At which share of Os replaced by Fe does In3Os (P4_2/mnm) reach a mean nearest-neighbour distance of 2.6274 Å, to within 0.0030 Å? This is settled by r2SCAN calculations run in VASP 6.6.1. We can run at 0, 25, 50 and 100 %, with nothing in between.

Starting point 0 % yields 2.6754 Å. With the starting run at the edge of the range and its value too high, all remaining candidates lie on one side. Result for 25 %: 2.6508 Å.

A straight line through the last two runs reaches the target near 49 %. The nearest available setting is 50 %, which gives 2.6261 Å. That is within tolerance, so the search stops here.